I want to find the biaxial strain in the (10-10) plane at which the mean nearest-neighbour distance of SiO2 (P6_222) reaches 1.6166 Å, within 0.0006 Å, using PBEsol calculations in VASP 6.6.1. My runs have to be done at one of -1, 0, +1 and +2 %.

Run 1 at +1 %: 1.6202 Å. The current value is too high, and stretching a crystal usually moves its atoms apart. That points me to -1 %, which came out at 1.6128 Å. Drawing a straight line through the last two points puts the target near 0.0 %. At 0 %, the nearest available, the result is 1.6169 Å. That matches 1.6166 Å within tolerance. Done.